### Steering Al2PN (P3m1) towards a target volume per atom through the pressure

The question is simple: for which pressure does the volume per atom of Al2PN (P3m1) come to 14.9 Å³, within a margin of 0.1 Å³? Calculations with vdW-DF3-opt1 in Quantum ESPRESSO 7.5 supply the answer. Any answer has to come from a short list, since runs are available at 0, 2.5, 5 and 7.5 GPa and nowhere in between.

The first run, at 0 GPa, gives 15.2 Å³. So far the value is too high. Since pressure lowers the volume per atom, the next setting to try is 2.5 GPa, which gives 14.9 Å³. The result is within the tolerance, so the search finishes after two runs.